I look among 15 crystals of space group R-3m for one with a minimum direct gap of 1.5 eV, to within 0.1 eV. Each candidate is calculated in turn with LDA in SIESTA.

From earlier calculations I already have the mean nearest-neighbour distance of each candidate:

| candidate | mean nearest-neighbour distance (Å) |
|---|---|
| GaAlN2 | 2.0433 |
| PbBi6S10 | 2.7995 |
| CdPbSe2 | 2.8650 |
| SnS2 | 2.5825 |
| AlCuO2 | 1.8512 |
| KBiS2 | 2.9060 |
| LiSbTe2 | 2.9771 |
| NaSbN2 | 2.2528 |
| K4ZnP2 | 2.7693 |
| MgAl2Se4 | 2.3920 |
| Zn2Al3InO8 | 1.9300 |
| CdPb3S4 | 2.8476 |
| Mg2ZnCdO4 | 2.1281 |
| Zn3CdCl8 | 2.4612 |
| MgBr2 | 2.6519 |

I go by a trend from earlier results for crystals of space group R-3m: the ones with a larger mean nearest-neighbour distance mostly have a smaller minimum direct gap.

The first crystal I calculate is GaAlN2, with a minimum direct gap of 2.7 eV.

Since the value is too high, I pick MgAl2Se4, whose mean nearest-neighbour distance is larger at 2.3920 Å. Result: 1.1 eV.

Linear estimate: a mean nearest-neighbour distance of about 2.3048 Å. Among the remaining crystals NaSbN2 comes closest at 2.2528 Å. It gives 1.7 eV.

No match found. I made three runs in total. The data so far and the search rule suggest the crystal should have a mean nearest-neighbour distance from 2.2528 Å to 2.3920 Å, but every candidate left untried falls outside that range. The closest was NaSbN2 (1.7 eV).